Among 9 crystals of space group I-42m, the one with a minimum direct gap of 1.3 eV, within 0.1 eV, is sought. The minimum direct gap is calculated for one candidate at a time, with r2SCAN in the unnamed code.

Earlier calculations give the following values of mean nearest-neighbour distance for the candidates.

```
candidate   mean nearest-neighbour distance (Å)
K3NbO8                                     1.83
ZnAg2SnS4                                  2.41
Ca2AlAgTe4                                 2.77
ZnCd3S4                                    2.42
Li2HgSiSe4                                 2.39
Ag2HgSiTe4                                 2.64
AlCd2AgSe4                                 2.50
Zr3TiO8                                    1.98
Rb3NbO8                                    1.86
```

Earlier results for crystals of space group I-42m show that those with a larger mean nearest-neighbour distance mostly have a smaller minimum direct gap. This is used to guide the choice.

The first choice is ZnCd3S4, with a result of 1.7 eV. The value is too high. The next candidate, AlCd2AgSe4, has a larger mean nearest-neighbour distance (2.50 Å). For it, 1.3 eV is obtained. The crystal sought has therefore been found.